**Selecting from crystals of space group I-4m2 by effective electron mass**

Our task is to find, among 12 crystals of space group I-4m2, a crystal whose effective electron mass is 0.343 mₑ, within 0.050 mₑ. Each candidate is calculated in turn with PBEsol, using CP2K 2026.2.

Earlier calculations have already provided the band gap for all candidates. They are collected in the following table.

| candidate | band gap (eV) |
|---|---|
| YTaSiGeO8 | 3.460 |
| Zn5TeSe4 | 0.848 |
| AlGa2AsP2 | 1.211 |
| HfSiGeSnO8 | 1.824 |
| Al2GaSbAs2 | 0.727 |
| NbSi2BiO8 | 1.010 |
| MgZn2Se3 | 1.442 |
| YTaGe2O8 | 3.382 |
| B8Sb4As3P | 0.693 |
| ScAl2N3 | 2.321 |
| LuYV2O8 | 2.873 |
| Hf2SiSnO8 | 3.433 |

A useful guide comes from earlier results for crystals of space group I-4m2. Those with a larger band gap mostly have a larger effective electron mass, so we pick candidates with this in mind.

Our first candidate, Zn5TeSe4, has an effective electron mass of 0.077 mₑ. We fall short of the target, so the next candidate is MgZn2Se3, with a larger band gap of 1.442 eV. Its result is 0.114 mₑ. This is too low, so we turn to a crystal with a larger band gap: HfSiGeSnO8, whose band gap is 1.824 eV. It gives 0.309 mₑ. This value is within the tolerance, so this crystal is the one we wanted.